The question is which of 13 films with (100) faces that contain molybdenum has a surface energy of 3.98 J/m², within 0.08 J/m². The surface energy is calculated with PBEsol in the unnamed plane-wave code, one candidate at a time.

Earlier calculations give the mean nearest-neighbour distance for every candidate. The table lists them.

```
candidate,crystal structure,film,mean nearest-neighbour distance (Å)
TiMoN(100),Imma,8.3 Å,2.0103
NiPtMo(100),Imm2,6.7 Å,2.5294
WMo8(100),I4/mmm,9.4 Å,2.6251
Ti4MoN5(100),C2/m,4.3 Å,1.9347
Ti3MoSi2C6(100),C2,9.7 Å,1.8964
Ti2MoGe2(100),P4/mbm,13.2 Å,2.5478
NbW2Mo3(100),C2/m,9.5 Å,2.6448
FeMoSi2(100),P2_1,13.9 Å,2.3368
TaMo2(100),Fmmm,4.8 Å,2.5153
Ti2Mo5(100),C2/m,9.8 Å,2.6286
TaMoO4(100),Cmmm,10.4 Å,1.9598
Ta2Mo2CN(100),I-4m2,4.3 Å,2.0965
TiMo6(100),C2/m,8.9 Å,2.5510
```

Earlier results for films with (100) faces that contain molybdenum show a trend. Those with a larger mean nearest-neighbour distance mostly have a higher surface energy. This guides the choice of candidates. First, NiPtMo(100) is tried. Its surface energy is 2.93 J/m². Since the value is too low, NbW2Mo3(100) follows. Its mean nearest-neighbour distance of 2.6448 Å is larger. The calculation gives 3.99 J/m². Its value meets the target of 3.98 J/m² within the tolerance. The search stops with this crystal.